# Choosing one of the crystals that contain palladium by its maximum atomic spin moment

I tried to identify which of 13 crystals that contain palladium has a maximum atomic spin moment matching 3.32 μB within 0.08 μB. For this I ran PBEsol calculations in VASP 6.6.1, one candidate at a time. Earlier calculations give the mean nearest-neighbour distance for every candidate. I list them below.

```json
[
  {"candidate": "CoNiPd", "structure": "P-3m1", "mean nearest-neighbour distance (Å)": 2.518},
  {"candidate": "VNi2Pd3Si2Ge", "structure": "Pm", "mean nearest-neighbour distance (Å)": 2.381},
  {"candidate": "Fe3CoPd2", "structure": "P3m1", "mean nearest-neighbour distance (Å)": 2.520},
  {"candidate": "MnPdSb", "structure": "half-Heusler", "mean nearest-neighbour distance (Å)": 2.650},
  {"candidate": "Fe3PdN", "structure": "Pm-3m", "mean nearest-neighbour distance (Å)": 2.057},
  {"candidate": "CoNi6Pd", "structure": "P4/mmm", "mean nearest-neighbour distance (Å)": 2.449},
  {"candidate": "Fe2NiPdB2", "structure": "Cm", "mean nearest-neighbour distance (Å)": 2.109},
  {"candidate": "Gd2Pd2Pb", "structure": "P4/mbm", "mean nearest-neighbour distance (Å)": 2.858},
  {"candidate": "Fe2Pd", "structure": "P-3m1", "mean nearest-neighbour distance (Å)": 2.583},
  {"candidate": "CoNiPd2", "structure": "P2/m", "mean nearest-neighbour distance (Å)": 2.592},
  {"candidate": "CoNi2Pd2", "structure": "R3m", "mean nearest-neighbour distance (Å)": 2.526},
  {"candidate": "Mn2Ni4PdPt", "structure": "Pmmm", "mean nearest-neighbour distance (Å)": 2.567},
  {"candidate": "Co4PdPt3", "structure": "Pmmm", "mean nearest-neighbour distance (Å)": 2.618}
]
```

Earlier results for crystals that contain palladium show that those with a larger mean nearest-neighbour distance mostly have a larger maximum atomic spin moment. I used this to guide my choice.

The search started with Gd2Pd2Pb, whose maximum atomic spin moment turned out to be 6.80 μB.

To bring the result down, I went to VNi2Pd3Si2Ge, which has a smaller mean nearest-neighbour distance (2.381 Å). Its result was 1.00 μB.

Using the last two results for a linear estimate, I expected the target at a mean nearest-neighbour distance of about 2.572 Å. Among the remaining crystals, Mn2Ni4PdPt with 2.567 Å was the nearest, and its result was 3.30 μB.

That meets the target of 3.32 μB within the tolerance, so this is the crystal I wanted, found after three runs.